At what biaxial strain in the (100) plane does the effective hole mass of ZnH2SO5 (P-1) reach 1.99 mₑ, to within 0.01 mₑ? We answer this with calculations using r2SCAN in VASP 6.6.1. Only the settings -3.6, -2.4, -1.2 and 0 % can be computed. Intermediate values are not available.

At −1.2 % the calculation gives 1.79 mₑ. We are below the target, but with only one point we cannot say which way to move. A run at 0 % gives 1.76 mₑ. The last step went the wrong way, so the next run is on the other side, at −2.4 %. It gives 1.87 mₑ. Not far enough yet, although the direction is right. A run further on, at −3.6 %, returns 1.99 mₑ. This lies within the tolerance, so we are finished after four runs.